Here the task is to tune the strain along [100] under uniaxial stress until the density of TaV2W3 (Cmmm) is 15.52 g/cm³, within 0.01 g/cm³. The runs are done with LDA in VASP 6.6.1. The available runs cover -1.5, -0.75, 0, +0.75 and +1.5 %, and no other settings.

Starting at 0 %, we obtain 15.59 g/cm³. We move to +0.75 %, since the value so far is too high and stretching a crystal usually lowers its density. This run gives 15.56 g/cm³. A linear estimate based on the last two runs points to about +1.75 %. We take the nearest available setting, +1.5 %, which gives 15.52 g/cm³. This lies within the tolerance of the target, so no further runs are needed.